Tuning the strain normal to the plane of NiSi (Pmmn) by biaxial strain in the (100) plane

Goal: a strain normal to the plane of 4.4 % (within 0.4 %) for NiSi (Pmmn), reached by changing the biaxial strain in the (100) plane. Calculations were done with PBEsol in VASP. Only the settings -2.4, -1.2, +1.2 and +2.4 % were available for the runs.

A first run was made at −1.2 % and gave 2.1 %.

Because a crystal that is stretched in a plane usually gets thinner across it and the last result was too low, the next setting followed directly: −2.4 %. Its run gave 4.7 %.

This was within the tolerance, so the search ended after two runs.

Between the runs, interpolation placed exactly 4.4 % at about −2.26 %.